Finding the biaxial strain in the (001) plane that gives AlGaAsP (Pmm2) a chosen density

I want to find the biaxial strain in the (001) plane at which AlGaAsP (Pmm2) has a density of 3.906 g/cm³, within 0.007 g/cm³. For this I use MS2 in GPAW. Keep in mind that the only settings I am able to compute are -3, -2, -1 and 0 %.

My first calculation is at 0 %. It gives 3.867 g/cm³. I have a value that is too low. Because stretching a crystal usually lowers its density, the next setting to try is -1 %, and it yields 3.909 g/cm³. That meets the target: at -1 % the value is 3.909 g/cm³, and it took two runs. An interpolation between the runs puts the exact value of 3.906 g/cm³ at about -0.93 %.